The aim is to find the thickness of a film with (11-20) faces at which GaInN2 (R3m) has a mean nearest-neighbour distance of 1.9661 Å, to within 0.0010 Å. The runs use MACE-MPA-0+D3(BJ) in MACE 0.3.16. The settings available for the runs are 5.1, 6.8, 8.5 and 10.2 Å, and no others.

Run one is at 8.5 Å. It gives 1.9638 Å. Too low so far. To learn which way to move, we add a run at 6.8 Å, which gives 1.9515 Å. The value moved away from the target, so we turn around and try 10.2 Å. The result is 1.9665 Å. The result matches the target within the tolerance, so we stop here.